## Picking from crystals that contain arsenic by band gap

Which of these 10 crystals that contain arsenic reaches a band gap of 1.698 eV within 0.030 eV? Running them in turn with HSE06@PBE in GPAW 26.7.0. Structures were relaxed beforehand with a different method, PBE.

Each candidate's mean atomic mass is already available. Here it is.

| candidate | mean atomic mass (u) |
|---|---|
| AsH4F (P6_3mc) | 16.3 |
| AuSn2AsO6 (Pmm2) | 60.5 |
| AlGaIn2As2P2 (Cm) | 67.3 |
| ZrAs2S6 (P4_2/m) | 48.2 |
| AlGa2As2P (I-4m2) | 57.9 |
| Ca2Li2SbAs (P4mm) | 48.5 |
| Sr6BiAsN2 (Fm-3m) | 83.8 |
| AlGaIn2As3P (Pmm2) | 72.8 |
| Ga2AsP (Cm) | 61.3 |
| LiAsO2 (R-3m) | 28.5 |

Earlier results on crystals that contain arsenic: as the mean atomic mass rises, the band gap mostly falls. A higher mean atomic mass usually means a smaller band gap. This guides which candidate to try.

1. First calculation, LiAsO2: 2.098 eV.
2. The value is too high. With a higher mean atomic mass of 48.2 u, ZrAs2S6 is next and gives 1.772 eV.
3. From the last two results, a straight line points to a mean atomic mass of about 52.7 u. Ran Ca2Li2SbAs (48.5 u): 1.397 eV.

End of search. Going by the results and the rule used, the mean atomic mass we want is between 48.2 u and 48.5 u. No candidate left to try is in that window. Nearest so far: ZrAs2S6 (1.772 eV).